# Finding a crystal with a given effective electron mass among crystals that contain boron

Aim: among 12 crystals that contain boron, find one with an effective electron mass of 0.87 mₑ, within 0.02 mₑ. Candidates are calculated one by one with rev-vdW-DF2 in VASP 6.6.1.

Minimum direct gap of each candidate, from earlier calculations:

| candidate | structure | minimum direct gap (eV) |
|---|---|---|
| AlB4PN4 | Cm | 1.28 |
| GaB3P2N2 | Cm | 0.49 |
| BP | P-6m2 | 0.80 |
| AlGaBN3 | Cmcm | 2.35 |
| AlB4N5 | Cm | 2.72 |
| B3AsN2 | Cm | 1.37 |
| GaB3N4 | C2/m | 1.84 |
| AlBN2 | P-3m1 | 2.01 |
| YGa2BN4 | P3m1 | 1.65 |
| YGaBN3 | Cmcm | 0.61 |
| AlB3P2N2 | P3m1 | 0.69 |
| AlB5P3N3 | P-6m2 | 0.60 |

The choice of candidate relies on earlier results for crystals that contain boron, in which a larger minimum direct gap mostly came with a larger effective electron mass. First run on BP: 0.33 mₑ. A larger minimum direct gap should raise the result. Candidate AlB4N5 (2.72 eV) gives 0.88 mₑ. This crystal meets the target within tolerance, found after two runs. End of search.